Goal: among 13 films with (100) faces, find one whose band gap is 1.2 eV, allowing 0.1 eV either way. We run HSE06 in the unnamed plane-wave code for one candidate at a time.

Earlier calculations give the mean nearest-neighbour distance for each candidate:

```
candidate,crystal structure,film,mean nearest-neighbour distance (Å)
ScZrTaO6(100),P4_2nm,9.6 Å,1.951
BaY2NiO5(100),Immm,3.7 Å,2.169
TeO2(100),P4_12_12,7.3 Å,1.856
In2CuAgTe2Se2(100),C2,15.2 Å,2.563
ZnHgSe2(100),Pna2_1,7.2 Å,2.452
Mg2CdSeS2(100),Cmc2_1,12.3 Å,2.441
Al2CuAgTe4(100),I-42m,15.2 Å,2.591
InAg2BS4(100),I-4,5.5 Å,2.121
SrCu2SiS4(100),I-42m,15.3 Å,2.284
ZnP2(100),Pna2_1,9.2 Å,2.232
Ag2SiSe3(100),Cmc2_1,18.0 Å,2.378
GaAg2BS4(100),I-4,11.0 Å,2.122
Ca2SnO4(100),Pbam,5.7 Å,2.100
```

In earlier results for films with (100) faces, the crystals with a smaller band gap were mostly the ones with a larger mean nearest-neighbour distance, so we use the mean nearest-neighbour distance to guide the search.

1. Our first calculation is for SrCu2SiS4(100). The result is 2.5 eV.
2. That is too high, so we pick a crystal with a larger mean nearest-neighbour distance next: In2CuAgTe2Se2(100), whose mean nearest-neighbour distance is 2.563 Å. It gives 1.4 eV.
3. Too high, so the next candidate should have a larger mean nearest-neighbour distance. We take Al2CuAgTe4(100) (2.591 Å) and get 1.3 eV.

This one is close enough to 1.2 eV: Al2CuAgTe4(100) gives 1.3 eV. That makes three runs altogether.